Calculations with r2SCAN in GPAW, done one candidate at a time, were used to find which of 10 crystals that contain bromine has an effective electron mass of 0.433 mₑ, within 0.010 mₑ. Each candidate already has a calculated band gap from earlier work. These are the values:

| candidate | band gap (eV) |
|---|---|
| Cs2SnPbBr6 (Fm-3m) | 1.27 |
| NaAuBr2 (R-3m) | 1.33 |
| CsAuBr3 (I4/mmm) | 0.66 |
| MgInBr3 (Pnma) | 2.26 |
| Na2BrF (P4/mmm) | 5.40 |
| CsSnI2Br (Imma) | 0.44 |
| CsCdBr2Cl (P4/mmm) | 1.64 |
| MgBrF (P6_3/mmc) | 4.63 |
| Y2ZnP2Br2 (R3m) | 0.48 |
| Cs2Sn2BrCl5 (I4/mmm) | 0.81 |

Among crystals that contain bromine, a larger band gap has mostly gone with a larger effective electron mass in earlier results, so the search uses that. I started with CsCdBr2Cl. Result: 0.217 mₑ. The result is too low. MgBrF, whose band gap is 4.63 eV and so larger, gives 0.391 mₑ. Linear estimate from the last two points: band gap about 5.35 eV. Nearest candidate left: Na2BrF at 5.40 eV. Result: 0.430 mₑ. This crystal meets the target within the tolerance. Total: three runs.